Setting the density of InSe (P-6m2) by variation of biaxial strain in the (0001) plane

Task: find the biaxial strain in the (0001) plane at which InSe (P-6m2) has a density of 5.51 g/cm³ (tolerance 0.02 g/cm³). Calculations are run with LDA in SIESTA. Only the settings -3, -1.5, 0, +1.5 and +3 % are available for calculation.

Starting at 0 %, a value of 5.70 g/cm³ is found. Result so far: too high. It is known that stretching a crystal usually lowers its density. Accordingly, +3 % was run next and gave 5.52 g/cm³. This is within the tolerance, and the search ends.